At which biaxial strain in the (001) plane does the mean nearest-neighbour distance of TaMo2 (Fmmm) come to 2.7134 Å, within 0.0006 Å? This is answered with PBE in CP2K. The available runs are limited to -0.75, 0, +0.75 and +1.5 %.

The first setting is 0 %. It gives 2.7246 Å. The result is too high, but one run cannot show which way to move. A second run at −0.75 % gives 2.7266 Å. Moving this way made the value worse. So +0.75 %, on the other side, is tried next. It gives 2.7191 Å. A linear estimate from the last two runs puts the target near +1.89 %. The closest available setting is +1.5 %, which gives 2.7138 Å. That is within the tolerance, so no further run is needed.